The task is to find, among 12 crystals of three elements, a crystal whose shear modulus is 27.34 GPa, to within 4.00 GPa. Each candidate is calculated in turn with PBE in the unnamed plane-wave code.

Each candidate's volume per atom has been calculated before, and the values are summarised below.

| candidate | structure | volume per atom (Å³) |
|---|---|---|
| Ni2AgSn | Heusler | 14.847 |
| TiMnO3 | R-3 | 10.963 |
| HfGeO4 | I4_1md | 11.378 |
| Ti2MnB6 | R-3m | 8.335 |
| MgZnO2 | Pmn2_1 | 12.255 |
| Zr3Si3N8 | P-6 | 13.859 |
| Si3SnO8 | Immm | 9.167 |
| CsNiCl3 | P6_3/mmc | 28.233 |
| ScTaO4 | Cmmm | 12.141 |
| InFe2Co | P4/mmm | 13.679 |
| MgZnS2 | P4/mmm | 17.274 |
| Be3PbO4 | P-62c | 10.613 |

For crystals of three elements, a larger volume per atom has mostly gone together with a lower shear modulus in earlier results. We use this to decide which candidate to try.

For the first candidate, Si3SnO8, the shear modulus is 141.93 GPa. This is too high, so a crystal with a larger volume per atom comes next: Ni2AgSn, with 14.847 Å³. It gives 30.07 GPa. With this result the search ends: this crystal is the one that was looked for.